Share of Te replaced by Se as a control of the lattice parameter b in Cd2Pb3Te5 (C2/m)

We determine the share of Te replaced by Se at which the lattice parameter b of Cd2Pb3Te5 (C2/m) reaches 6.025 Å, within 0.008 Å, using PBEsol calculations in GPAW 26.7.0. Calculations are available only at 0, 20, 60, 80 and 100 %.

The first run, at 80 %, gives 6.007 Å. With the value too low and only one point available, the direction is unclear. A second run at 60 % gives 6.027 Å.

The result meets the target of 6.025 Å within the tolerance, ending the search after two runs. Between the runs, interpolation gives about 62.0 % for a value of exactly 6.025 Å.